Identification of a crystal with a given longitudinal speed of sound among crystals of three elements

Among 14 crystals of three elements, one with a longitudinal speed of sound of 4.559 km/s, within 0.100 km/s, was sought. The longitudinal speed of sound was calculated for one candidate at a time with SIESTA at the LDA level. For all candidates, the mean atomic mass was known beforehand. The values are given below.

```json
[
  {"candidate": "LiAlGe", "structure": "half-Heusler", "mean atomic mass (u)": 35.52},
  {"candidate": "CdSnO3", "structure": "R32", "mean atomic mass (u)": 55.82},
  {"candidate": "MgNi2Sn", "structure": "Heusler", "mean atomic mass (u)": 65.10},
  {"candidate": "Zn2TeS", "structure": "P3m1", "mean atomic mass (u)": 72.60},
  {"candidate": "BaMoO3", "structure": "cubic perovskite", "mean atomic mass (u)": 56.26},
  {"candidate": "In2SbAs", "structure": "P-4m2", "mean atomic mass (u)": 106.58},
  {"candidate": "Sn2SbI", "structure": "P-6m2", "mean atomic mass (u)": 121.52},
  {"candidate": "NaCuSe", "structure": "P4/nmm", "mean atomic mass (u)": 55.17},
  {"candidate": "GaBP2", "structure": "P-4m2", "mean atomic mass (u)": 35.62},
  {"candidate": "ZnSnO3", "structure": "R32", "mean atomic mass (u)": 46.42},
  {"candidate": "LiNbO3", "structure": "R3c", "mean atomic mass (u)": 29.57},
  {"candidate": "AgGaS2", "structure": "I-42d", "mean atomic mass (u)": 60.43},
  {"candidate": "NaLiSe", "structure": "P4/nmm", "mean atomic mass (u)": 36.30},
  {"candidate": "Cd3Te2Se", "structure": "I-4m2", "mean atomic mass (u)": 111.90}
]
```

Earlier results for crystals of three elements show that those with a higher mean atomic mass mostly have a lower longitudinal speed of sound. This is used to guide the choice of candidates.

For BaMoO3, calculated first, the result was 7.090 km/s.

A result above the target was obtained, so In2SbAs was selected, having a higher mean atomic mass of 106.58 u. The calculation gave 3.852 km/s.

The value falls short of the target. Accordingly, Zn2TeS, whose mean atomic mass is lower at 72.60 u, was calculated next and yielded 4.357 km/s.

A linear estimate from the last two results indicated a mean atomic mass of about 59.01 u. The nearest remaining candidate, AgGaS2 (60.43 u), yielded 4.648 km/s.

This crystal is therefore the one that was sought, and the search is ended.